The mean nearest-neighbour distance of GeSn2Te3 (P-3m1) as a function of biaxial strain in the (0001) plane

The aim is to find the biaxial strain in the (0001) plane that brings the mean nearest-neighbour distance of GeSn2Te3 (P-3m1) to 3.130 Å, to within 0.002 Å. Calculations use MACE-MPA-0 in MACE. We can run at -2, -1, 0, +1 and +2 % only.

First, at +1 %: 3.119 Å.

So far the result is too low. Given that stretching a crystal usually moves its atoms apart, +2 % is the natural next step, and it gives 3.129 Å. The target of 3.130 Å is thus met within the tolerance after two runs.